Screening crystals of two elements for a crystal with a given volume per atom

Using PBE in VASP, we calculate the volume per atom of 12 crystals of two elements one by one until a value of 20.5 Å³, within 1.0 Å³, turns up.

Below, each candidate appears with its mean atomic mass, which is already known.

```
candidate           mean atomic mass (u)
BaMn3 (Cu3Au type)                  75.5
Sc3Zr (P6_3/mmc)                    56.5
EuBi (CsCl type)                   180.5
NbSb (wurtzite)                    107.3
Ga3N4 (I4/mmm)                      37.9
HgH3 (Cu3Au type)                   50.9
CdTe (P3_121)                      120.0
B2N (P-3m1)                         11.9
CsLa5 (P6/mmm)                     137.9
WF (Cmcm)                          101.4
AlAs3 (I4/mmm)                      62.9
TaBr5 (I4/mmm)                      96.7
```

Earlier results for crystals of two elements show that those with a higher mean atomic mass mostly have a larger volume per atom. We use this to guide the choice.

The first candidate is CsLa5, with a volume per atom of 45.8 Å³. That result is too high, so a crystal with a lower mean atomic mass comes next: Ga3N4, whose mean atomic mass is 37.9 u. It gives 10.8 Å³. Following a straight line through the last two points, we look for a mean atomic mass near 65.6 u. That leads to AlAs3 (62.9 u), with a result of 18.9 Å³. A straight line through the last two results puts the target at a mean atomic mass of about 67.8 u. Of the remaining candidates, BaMn3 comes closest, with 75.5 u, and gives 20.9 Å³. This crystal meets the target, and the search ends after four runs.